**Screening crystals that contain oxygen for a chosen band gap**

Of 9 crystals that contain oxygen, one was sought with a band gap of 1.68 eV, within 0.10 eV. The band gap was calculated candidate by candidate, using optB88-vdW in VASP 6.6.1. Known from previous calculations, the formation energy of the candidates was as follows.

\begin{tabular}{lrr}
\hline
candidate & structure & formation energy (eV/atom) \\
\hline
YAlO3 & R-3c & -3.6954 \\
Ba3Sn2O7 & I4/mmm & -2.6087 \\
SiGe2SnO8 & Immm & -2.0487 \\
Ba3Zr2O7 & I4/mmm & -3.5573 \\
MgSb2O6 & C2/m & -1.8120 \\
Zr2SO & P-6m2 & -2.1525 \\
Ca2GaSbO6 & P4/mmm & -2.4018 \\
GeSn3O8 & Immm & -1.8442 \\
Ba2LaSbO6 & Fm-3m & -2.9269 \\
\hline
\end{tabular}

For crystals that contain oxygen, earlier results showed formation energy and band gap moving in opposite directions: where the formation energy was higher, the band gap was mostly smaller. The candidates were chosen accordingly.

A first calculation on Zr2SO gave a band gap of 0.00 eV. Since the value was too low, the next candidate needed a lower formation energy. Ba2LaSbO6, at -2.9269 eV/atom, was run and gave 4.03 eV. Fitting a straight line to the last two results pointed to a formation energy of about -2.4753 eV/atom. Next was Ca2GaSbO6, with -2.4018 eV/atom, the nearest available. Result: 1.00 eV. From a straight line through the last two points, the target lay at a formation energy of about -2.5196 eV/atom. Ba3Sn2O7, at -2.6087 eV/atom, was the closest match left, and it gave 1.73 eV. The value fell within the tolerance, so the search ended with this crystal.